Target: a mean nearest-neighbour distance of 3.07 Å ± 0.03 Å, among 10 crystals of three elements. Each mean nearest-neighbour distance is calculated individually with PBEsol in VASP.

The table below lists the known mean atomic mass for every candidate.

| candidate | structure | mean atomic mass (u) |
|---|---|---|
| ScInN2 | Pm | 47 |
| Hf2NbN3 | P-3m1 | 82 |
| CsGeI3 | R3m | 117 |
| Ag2PdSn | F-43m | 110 |
| ZrNiGe2 | P4/nmm | 74 |
| Si8Ge3C5 | Cm | 31 |
| Mn2FeGe | Ama2 | 60 |
| SiSn2C | P2_1/m | 69 |
| Sr2FeH6 | Fm-3m | 26 |
| ScAgS2 | R3m | 54 |

For crystals of three elements, earlier results link a higher mean atomic mass to a larger mean nearest-neighbour distance in most cases. This trend guides which candidate is tried next.

Starting with ZrNiGe2, we obtain a mean nearest-neighbour distance of 2.55 Å. The value falls short. CsGeI3, with a higher mean atomic mass of 117 u, is tried next and gives 3.09 Å. With this result, the sought crystal is found and the search is complete.